We want to find the strain along [001] under uniaxial stress at which SiGe5N8 (Pm) has a density of 4.820 g/cm³, to within 0.004 g/cm³, using PBE calculations in VASP 6.6.1. Calculations are available only at the following settings: -2, -1, 0, +1 and +2 %.

The search opens with a run at 0 %, which gives 4.843 g/cm³. The value so far is too high. Since stretching a crystal usually lowers its density, the next setting to try is +1 %, which gives 4.822 g/cm³. With 4.822 g/cm³ at +1 %, the target of 4.820 g/cm³ is met, and the search ends after two runs.